## Selecting from films that contain silicon by density of states near the Fermi level

The task is to find, among 9 films that contain silicon, the one with a density of states near the Fermi level of 0.834 states/eV per atom within 0.030 states/eV per atom. Calculations with PBE+D3(BJ) in CP2K 2026.2 treat the candidates one by one.

Earlier calculations provide the mean nearest-neighbour distance of every candidate. The table shows these values.

```
candidate	crystal structure	film	mean nearest-neighbour distance (Å)
Ba6SiGe3Pb2(010)	–	8 Å, Pb at the surface	3.04
CaSi(001)	Cmcm	7.7 Å	2.74
SrSi(100)	Cmcm	7.2 Å	2.82
Ba2SiGe(010)	–	8 Å, Si at the surface	2.96
CdSiAs2(11-20)	R3m	6.1 Å	2.43
Ba6SiGe3Sb2(010)	–	8 Å, Sb at the surface	3.03
Ba6SiGe3As2(010)	–	8 Å, As at the surface	2.99
SiGeC(010)	Imm2	6.8 Å	2.01
Si2GeC(11-20)	R3m	7.0 Å	2.00
```

The search relies on a trend from earlier results for films that contain silicon: where the mean nearest-neighbour distance is larger, the density of states near the Fermi level is mostly higher as well.

The first candidate is CdSiAs2(11-20). Its density of states near the Fermi level is 0.614 states/eV per atom. Too low. A candidate with a larger mean nearest-neighbour distance follows, namely CaSi(001) at 2.74 Å, and yields 0.465 states/eV per atom. Against the rule of thumb, CaSi(001) lands further from the target. The mean nearest-neighbour distance is not all that counts. Since the value lies below the target, the search picks Ba6SiGe3Pb2(010), whose mean nearest-neighbour distance of 3.04 Å is larger. It gives 0.920 states/eV per atom. A straight line through the last two results reaches the target at a mean nearest-neighbour distance near 2.98 Å. Nearest among those left is Ba6SiGe3As2(010) (2.99 Å), with a result of 0.817 states/eV per atom. This matches the target of 0.834 states/eV per atom, and the search ends after four runs.